Which of 13 crystals of space group Pm has an effective hole mass of 0.91 mₑ (tolerance 0.04 mₑ)? Candidates are evaluated sequentially with GLLB-SC in GPAW. All structures had been relaxed with PBEsol prior to these calculations. For each candidate, the minimum direct gap is available from earlier calculations and is given in the table below.

| candidate | minimum direct gap (eV) |
|---|---|
| Al3Ga2InP6 | 2.609 |
| Al3InAs4 | 2.217 |
| Al2Ga2AsP3 | 2.275 |
| Al3GaAs2P2 | 2.204 |
| HfSi5N8 | 5.194 |
| Si5SnC6 | 2.126 |
| Mg2Zn2Te3Se | 1.636 |
| TaNb2VO10 | 3.239 |
| Si5GeN8 | 6.463 |
| YAl2Ga4InN8 | 2.702 |
| Al3InP4 | 2.875 |
| Cd3HgSeS3 | 1.310 |
| Al3InN4 | 3.617 |

Among crystals of space group Pm, previous calculations indicate that those with a larger minimum direct gap mostly have a larger effective hole mass, which is used to select the next candidate. The first calculation, for HfSi5N8, yields 1.37 mₑ. The next candidate, Al3InN4, has a smaller minimum direct gap of 3.617 eV, chosen because the last result was too high. Its result is 0.92 mₑ. This crystal meets the criterion. The search ends after two runs.